Which biaxial strain in the plane normal to [001] gives TiC (rock salt) a pressure of −4.0 GPa, within 0.4 GPa? This is found by calculation, with r2SCAN in the unnamed plane-wave code. The choice is restricted to +0.5, +1, +1.5, +2, +2.5 and +3 %.

A first run is made at +2.5 %. It gives −8.6 GPa. +1.5 % is tried next because the value so far is too low and stretching a crystal lowers the pressure in it. The result is −5.5 GPa. A straight line through the two latest points meets the target at roughly +1.02 %. Next is +1 %, the nearest available, giving −3.7 GPa. This is close enough, and the search ends.